At which biaxial strain in the (001) plane does the minimum direct gap of Al4As3P (Pmm2) reach 1.88 eV, within 0.02 eV? Calculations with G0W0@PBE in VASP 6.6.1 answer this. All calculations use structures relaxed earlier with PBEsol. The accessible settings are limited to 0, +1, +2 and +3 %.

At 0 %, the first result is 2.04 eV.

With the first run at an extreme setting giving too high a value, the search can continue on one side only. It continues with +2 %, which gives 1.81 eV.

By a straight line through the last two results, the target lies at about +1.4 %. Run at the nearest setting, +1 %: 1.93 eV.

The search ends without a match. Settings +1 % and +2 % are neighbours whose results bracket 1.88 eV, yet both fall outside the tolerance. Closest is +1 %, at 1.93 eV, and a straight line between the two results meets the target near +1.4 %.